The question was at which biaxial strain in its plane the electron affinity of Ge2TeSe (single layer) reaches 3.606 eV, within 0.001 eV. We answered it with r2SCAN+rVV10 calculations in VASP. Runs were only possible at 0, +0.5, +1 and +2 %.

The first run, at +1 %, gave 3.638 eV. The value was above the target. Since the direction was not yet known, we tried +0.5 % next and got 3.608 eV. The direction was right, but the step fell short. We went further, to 0 %, and got 3.606 eV. This was within the tolerance, so the search ended after three runs.